At which biaxial strain in the (001) plane does InAg (C2/m) attain a volume per atom of 19.41 Å³, within 0.05 Å³? PBEsol calculations in VASP 6.6.1 address this. We considered exclusively the values -3.6, -2.4, -1.2 and 0 %.

The first run, at 0 %, gives 20.20 Å³. Because stretching a crystal usually gives it more volume, a result that is too high points to -2.4 % as the next setting. This run gives 19.57 Å³. Still short of the target after a step in the right direction, the search continues at -3.6 %, yielding 19.31 Å³. Between the adjacent settings -3.6 % and -2.4 %, the results enclose the target of 19.41 Å³. Neither lies within the tolerance, however. The best available setting is -3.6 %, giving 19.31 Å³. A linear estimate puts the target at roughly -3.1 %.